The task is to identify which of 16 crystals that contain cadmium has a band gap of 1.694 eV, within 0.100 eV. The band gap is calculated for one candidate at a time with r2SCAN in VASP. Prior to these calculations, all structures were relaxed with PBEsol. The table below lists the known mean atomic mass for each candidate.

```json
[
  {"candidate": "ZnCdW2O8", "structure": "P2", "mean atomic mass (u)": 56.12},
  {"candidate": "ScInCd3O6", "structure": "R3m", "mean atomic mass (u)": 53.91},
  {"candidate": "CdFeNiPb", "structure": "P4mm", "mean atomic mass (u)": 108.54},
  {"candidate": "Mg2CdSnSe4", "structure": "P4/mmm", "mean atomic mass (u)": 74.45},
  {"candidate": "ZnCd2SeS2", "structure": "P3m1", "mean atomic mass (u)": 72.22},
  {"candidate": "Cd3TeSe2", "structure": "I4/mmm", "mean atomic mass (u)": 103.80},
  {"candidate": "Cd2Hg2Te2SeS", "structure": "Pmm2", "mean atomic mass (u)": 124.03},
  {"candidate": "SrCdF4", "structure": "P4/mmm", "mean atomic mass (u)": 46.00},
  {"candidate": "Cd3HgSe4", "structure": "P-43m", "mean atomic mass (u)": 106.71},
  {"candidate": "CdAl2O4", "structure": "spinel", "mean atomic mass (u)": 32.91},
  {"candidate": "Cd3TeSe2", "structure": "Cmc2_1", "mean atomic mass (u)": 103.80},
  {"candidate": "CdSiSb2", "structure": "P4/mmm", "mean atomic mass (u)": 96.00},
  {"candidate": "MgCdSe2", "structure": "Pmc2_1", "mean atomic mass (u)": 73.66},
  {"candidate": "MgAlGa3CdSe8", "structure": "R3m", "mean atomic mass (u)": 71.76},
  {"candidate": "SrCd2Ge2", "structure": "I4/mmm", "mean atomic mass (u)": 91.54},
  {"candidate": "Zn2Cd5S7", "structure": "R3m", "mean atomic mass (u)": 65.52}
]
```

The selection relies on a trend seen in earlier results for crystals that contain cadmium: those with a higher mean atomic mass mostly have a smaller band gap. The search begins with SrCdF4. Its band gap is calculated as 4.784 eV. Since the result exceeds the target, the next candidate should have a higher mean atomic mass. This is Cd3TeSe2 (I4/mmm) (103.80 u), which gives 0.000 eV. Drawing a straight line through the two most recent results gives a mean atomic mass of roughly 83.33 u. Among those left, SrCd2Ge2 (91.54 u) is nearest and yields 0.000 eV. To raise the result, the next crystal has a lower mean atomic mass: Zn2Cd5S7, at 65.52 u. Its calculation gives 1.695 eV. This crystal matches the target of 1.694 eV within the tolerance. The search ends after four runs.